At what biaxial strain in the (001) plane does the density of Al2GaAs2P (I-4m2) reach 3.787 g/cm³, to within 0.006 g/cm³? This question is addressed here by calculations with r2SCAN in VASP. The set of settings at which calculations were possible is limited to 0, +1, +2 and +3 %.

Calculated at 0 %, the value is 3.830 g/cm³. The value obtained so far is too high. Since stretching a crystal usually lowers its density, the next run uses +2 %, which gives 3.754 g/cm³. A straight line through the preceding two runs meets the target at approximately +1.1 %. Since +1 % is the nearest setting available, the calculation is made there, giving 3.791 g/cm³. The target is thus reached within the tolerance, and the search ends here.